Which of 17 films that contain strontium has a surface energy of 0.30 J/m², within 0.04 J/m²? Each candidate is calculated in turn. The calculations use PBEsol in Quantum ESPRESSO. The table below shows the mean nearest-neighbour distance for each candidate. These values come from earlier calculations.

```
candidate        crystal structure    film  mean nearest-neighbour distance (Å)
SrVN2(010)                  P2_1/c   3.7 Å                                 2.04
SrBrF(100)                  P4/nmm   4.2 Å                                 2.62
BaSrZr2O6(100)               I-42m   5.8 Å                                 2.10
SrTiO3(100)                 I4/mcm  11.0 Å                                 1.99
SrCaTi2O6(100)               I-42m   5.4 Å                                 1.94
Sr2Bi(100)                  I4/mmm  10.1 Å                                 3.36
Sr2IN(11-20)                  R-3m   4.0 Å                                 2.61
SrCa3O4(11-20)                R-3m   6.9 Å                                 2.24
Rb5Sr2Bi3(100)              I4/mmm   8.8 Å                                 3.56
SrAs2O6(11-20)               P-31m   4.9 Å                                 1.82
SrB6(110)                    Pm-3m  14.7 Å                                 1.88
SrCd2As2(0001)               P-3m1  22.0 Å                                 2.77
SrPd2Ge2(100)               I4/mmm   8.7 Å                                 2.61
Sr2PdO3(010)                  Immm   4.0 Å                                 2.13
SrHfO3(100)                 I4/mcm  11.4 Å                                 2.11
Ba2SrSi6(11-20)              P-3m1   6.0 Å                                 2.72
SrSi2(001)                  P4_332   9.7 Å                                 2.63
```

Earlier results for films that contain strontium show a trend. Those with a larger mean nearest-neighbour distance mostly have a lower surface energy. This guides the choice. The rule applies only to films that contain strontium. A first calculation for Ba2SrSi6(11-20) gives 0.70 J/m². This lies above the target. The search moves to a larger mean nearest-neighbour distance. The candidate is SrCd2As2(0001) (2.77 Å), and it gives 0.51 J/m². The result is too high. Next comes Sr2Bi(100), with a larger mean nearest-neighbour distance of 3.36 Å. Its value is 0.50 J/m². Too high. The next pick is Rb5Sr2Bi3(100), whose mean nearest-neighbour distance is larger, at 3.56 Å. The result is 0.32 J/m². With 0.32 J/m², Rb5Sr2Bi3(100) is close enough to 0.30 J/m². The search ends here.